**Screening crystals that contain oxygen for a wanted value of the density**

The density is to be calculated with SevenNet-0 in SevenNet, one crystal at a time, until one of 9 crystals that contain oxygen is found with a value of 9.0 g/cm³, within 0.1 g/cm³. As a guide, the mean atomic mass of each candidate, already known, is listed in the following table.

```
candidate           mean atomic mass (u)
GaIn2BiO6 (R3)                     60.43
Sn4BiSb3O14 (R-3m)                 57.87
NaLaTi2O6 (Amm2)                   35.36
MgSiO3 (R32)                       20.08
ZrHfPb2O6 (I4/m)                   78.01
Zr2TiSiO8 (I-4)                    32.20
Ba2ZrHfO6 (P4/mmm)                 64.04
CaAg2SiO4 (I-42m)                  43.49
MgZrCdGeO6 (R3)                    39.66
```

Among crystals that contain oxygen, a higher mean atomic mass has mostly gone together with a higher density in earlier results. The search uses this as a guide.

Candidate 1 is NaLaTi2O6, giving 4.9 g/cm³.

Because the last result falls short of the target, ZrHfPb2O6 is taken next for its higher mean atomic mass of 78.01 u. Its result is 9.0 g/cm³.

With this the search is complete. This crystal meets the target of 9.0 g/cm³ within the tolerance.